The aim is to find the strain along [100] under uniaxial stress at which In6TeSe2S3 (Cm) has a minimum direct gap of 0.47 eV, within 0.01 eV. The minimum direct gap is calculated with PBE+D3(BJ) in the unnamed code. Calculations are available only at -3.6, -2.4, -1.2 and 0 %.

The first run, at 0 %, gives 0.40 eV. With the extreme setting already giving too low a value, only settings in one direction are left to test. Next is −2.4 %, with a result of 0.53 eV. Drawing a straight line through the last two results gives about −1.3 % for the target. We use −1.2 %, the nearest available setting, and obtain 0.47 eV. This run is within the tolerance, and the search concludes after three runs.